# Finding a crystal with a given mean nearest-neighbour distance among crystals that contain calcium

To find which of 13 crystals that contain calcium reaches a mean nearest-neighbour distance of 3.35 Å within 0.05 Å, candidates are calculated in turn with r2SCAN in the unnamed code.

For all candidates, the mean atomic mass is known in advance, as shown below.

| candidate | structure | mean atomic mass (u) |
|---|---|---|
| SrCaF4 | P4/mmm | 34 |
| Ca3Nb2O8 | C2/m | 33 |
| Ca3In2 | P4/mbm | 70 |
| CaZr2PbO6 | I-42m | 53 |
| SrCa2O3 | Immm | 36 |
| CaSiAs2 | I-42d | 55 |
| CsCa2Nb3O10 | P4/mmm | 41 |
| CaSi | Cmcm | 34 |
| CaClF | P6_3/mmc | 32 |
| SrCaZr2O6 | P4/mmm | 41 |
| CaTl | CsCl type | 122 |
| CaCuS2 | P4/mmm | 42 |
| Ca2SiO4 | P2_1/c | 25 |

Among crystals that contain calcium, a higher mean atomic mass has mostly gone together with a larger mean nearest-neighbour distance in earlier results, and the search uses this as a guide.

We begin with Ca2SiO4, for which the calculation gives 1.82 Å.

To raise the value toward the target, we move to a higher mean atomic mass with CaTl, whose mean atomic mass is 122 u. Its result is 3.34 Å.

Its result matches the target of 3.35 Å within the tolerance, so the search stops after two runs with this crystal.